Finding a crystal with a given density among crystals of two elements

We have 11 crystals of two elements. We look for one with a density of 7.5 g/cm³, within 0.2 g/cm³. Each candidate is calculated separately with PBE, using VASP 6.6.1.

For every candidate we already know the mean atomic mass. The table gives it.

```json
[
  {"candidate": "Ti4H5", "structure": "P-42m", "mean atomic mass (u)": 22},
  {"candidate": "TcO3", "structure": "ReO3 type", "mean atomic mass (u)": 36},
  {"candidate": "TiSn", "structure": "P-3m1", "mean atomic mass (u)": 83},
  {"candidate": "Sc2O3", "structure": "Pnma", "mean atomic mass (u)": 28},
  {"candidate": "NbCu", "structure": "WC type", "mean atomic mass (u)": 78},
  {"candidate": "SnC4", "structure": "R3m", "mean atomic mass (u)": 33},
  {"candidate": "ZrHf", "structure": "C2/m", "mean atomic mass (u)": 135},
  {"candidate": "MgZn", "structure": "R-3m", "mean atomic mass (u)": 45},
  {"candidate": "Ag2B3", "structure": "P6_3/mmc", "mean atomic mass (u)": 50},
  {"candidate": "HfP", "structure": "rock salt", "mean atomic mass (u)": 105},
  {"candidate": "MgAl", "structure": "WC type", "mean atomic mass (u)": 26}
]
```

Among crystals of two elements, a higher mean atomic mass mostly goes with a higher density. This is known from earlier results, and it guides our choice. Start with MgAl. Its density is 2.2 g/cm³. The value is below the target. The next candidate should have a higher mean atomic mass. We take HfP, whose mean atomic mass is 105 u. The result is 9.7 g/cm³. A straight line through the last two results puts the target at a mean atomic mass of about 82 u. Of the crystals left, TiSn comes nearest, with 83 u. It gives 5.7 g/cm³. The results so far and the search rule place the wanted mean atomic mass between 83 u and 105 u. None of the untried candidates has a mean atomic mass in that range. The closest result was that of TiSn, at 5.7 g/cm³. The search ends here after three runs.